Finding the biaxial strain in the (001) plane that gives Si3GeSn2N8 (Pm) the band gap we want

The question was at which biaxial strain in the (001) plane the band gap of Si3GeSn2N8 (Pm) reaches 2.187 eV, within 0.004 eV. I answered it with revPBE+D3(BJ) calculations in CP2K 2026.2. These calculations start from structures that had already been relaxed with PBEsol. For the setting itself, the options are limited to 0, +0.75, +1.5 and +2.25 %.

Starting at 0 %, the calculation gave 2.198 eV. After the first result came back too high at an end of the range, the search could only go one way. +0.75 % was next in line and returned 2.187 eV. That was close enough, so the search ended after two runs.